### Screening crystals of space group R3m that contain carbon for a given basal-plane product of resistivity and mean free path

Among 8 crystals of space group R3m that contain carbon, one is sought whose basal-plane product of resistivity and mean free path equals 7.846 ×10⁻¹⁶ Ω m² to within 0.100 ×10⁻¹⁶ Ω m². Calculations with PBE in VASP are made for a single candidate at a time.

Earlier calculations give the following values of volume per atom for the candidates.

\begin{tabular}{lr}
\hline
candidate & volume per atom (Å³) \\
\hline
VWCN & 9.9 \\
TaNbCN & 11.1 \\
ZrNbCN & 11.8 \\
HfWMoC2 & 12.8 \\
TiWMoC2 & 11.7 \\
TiVC & 12.1 \\
CrWMoC2 & 11.0 \\
ZrWMoC2 & 13.0 \\
\hline
\end{tabular}

Among crystals of space group R3m that contain carbon, a larger volume per atom has mostly gone with a larger basal-plane product of resistivity and mean free path in earlier results. This trend is used to choose which candidate to try.

First to be calculated is ZrNbCN, with a basal-plane product of resistivity and mean free path of 8.281 ×10⁻¹⁶ Ω m². The result lies above the target. The next choice, TiWMoC2, has a smaller volume per atom of 11.7 Å³ and gives 11.631 ×10⁻¹⁶ Ω m². The rule of thumb fails for TiWMoC2, whose result lies further from the target, so the volume per atom cannot be all that matters. The search continues from here. Since the result is above the target, VWCN is chosen next for its smaller volume per atom of 9.9 Å³. Its result is 6.994 ×10⁻¹⁶ Ω m². With the value below the target, a candidate with a larger volume per atom is needed, and CrWMoC2 (11.0 Å³) gives 7.801 ×10⁻¹⁶ Ω m². That matches the target of 7.846 ×10⁻¹⁶ Ω m² to within tolerance, so this crystal is the one sought, found after four runs.